We determine the pressure at which NaCl (rock salt) attains a band gap of 6.80 eV to within 0.03 eV, using HSE06@PBE in GPAW. The crystal structures were relaxed beforehand with r2SCAN. Only the settings 0, 1, 2, 3 and 4 GPa are admissible for the calculations.

We start at 0 GPa and obtain 6.51 eV.
The first run used a setting at one end of the available range and gave a value below the target, so only settings on one side remain. The next run, at 2 GPa, gives 6.79 eV.
This meets the target: at 2 GPa, the result is 6.79 eV, after two runs.